Calculations with r2SCAN, performed in VASP, are used to find the biaxial strain in the (0001) plane at which MgWN2 (P6_3/mmc) has a band gap of 1.28 eV, allowing a deviation of 0.02 eV. Calculations are available only at the settings -1, 0, +1 and +2 %.

A first calculation at +1 % gives a value of 0.99 eV. This is too low. A single run does not show which way the setting should move, so a second run is made at 0 %. It gives 1.20 eV.

The last step went in the right direction but not far enough, so the next run is made further on, at -1 %. It gives 1.28 eV. Since this value is within the tolerance of the target value, no further runs are needed.